**Searching among tantalum-doped crystals that contain silicon for a chosen change in volume per atom**

To find a crystal among 10 tantalum-doped crystals that contain silicon whose change in volume per atom is 0.75 %, within 0.10 %, we run PBE calculations in GPAW for one candidate at a time.

Earlier calculations give the distance to the site's neighbours for every candidate, as listed in the following table.

```
candidate	crystal structure	defect	mean distance to neighbours (Å)
HfTiSi4	F222	Ta-doped, cell of 36 atoms	2.7240
TiSiO4	Cmmm	Ta-doped, cell of 24 atoms	1.9891
Zr2SiGeO8	I-4	Ta-doped, cell of 24 atoms	2.1799
SiSnC2	P3m1	Ta-doped, cell of 36 atoms	2.0664
ZrTiSi4	P2_1/m	Ta-doped, cell of 24 atoms	2.7561
Si2Ge3Sn	P3m1	Ta-doped, cell of 24 atoms	2.5305
ZrCuSiAs	P4/nmm	Ta-doped, cell of 32 atoms	2.7327
Hf2SiGeO8	I-4	Ta-doped, cell of 24 atoms	2.1865
Cr2MoSi6	C222	Ta-doped, cell of 36 atoms	2.6039
NbSiC2	P6_3mc	Ta-doped, cell of 32 atoms	2.0849
```

For tantalum-doped crystals that contain silicon, a larger distance to the site's neighbours mostly goes with a smaller change in volume per atom, as earlier results show. We use this to choose among the candidates.

The search opens with Ta-doped TiSiO4, whose change in volume per atom is 1.75 %.

The result is too high. Following the rule of thumb, we pick Ta-doped Zr2SiGeO8, which has a larger distance to the site's neighbours of 2.1799 Å, and obtain -1.19 %.

The last two results, taken along a straight line, point to a distance to the site's neighbours of about 2.0540 Å. Among those left, Ta-doped SiSnC2 with 2.0664 Å is nearest, and it gives -0.70 %.

Here the search comes to an end without success. According to the guiding rule and the values computed so far, the wanted crystal should have a distance to the site's neighbours from 1.9891 Å to 2.0664 Å, but no untried candidate lies in that range. The nearest result was that of Ta-doped TiSiO4, 1.75 %.